The search covers 10 crystals of space group R-3m that contain sulfur and looks for a net spin moment per atom of 0.8 μB ± 0.1 μB. Each candidate gets its own PBEsol calculation in GPAW.

The density of states near the Fermi level of each candidate is known from earlier calculations and appears below.

| candidate | DOS within 0.2 eV of the Fermi level (states/eV per atom) |
|---|---|
| Co3PtGeS2 | 0.85 |
| Fe2SO | 1.07 |
| Co3PtSiS2 | 0.79 |
| Fe3PtSiS2 | 0.85 |
| InCo3BiS2 | 0.49 |
| Co3GeSnS2 | 0.60 |
| Co3Pb2S2 | 0.60 |
| HfVS4 | 0.46 |
| Co3Ge2S2 | 0.63 |
| MnCoS2 | 0.73 |

In crystals of space group R-3m that contain sulfur, a higher density of states near the Fermi level usually comes with a larger net spin moment per atom, according to earlier results. The search relies on this.

The first calculation treats Co3Pb2S2 and yields 0.1 μB. The value is too low. Next comes Fe3PtSiS2, with a higher density of states near the Fermi level of 0.85 states/eV per atom, and it gives 0.8 μB. This is the crystal sought. The search takes two runs in all.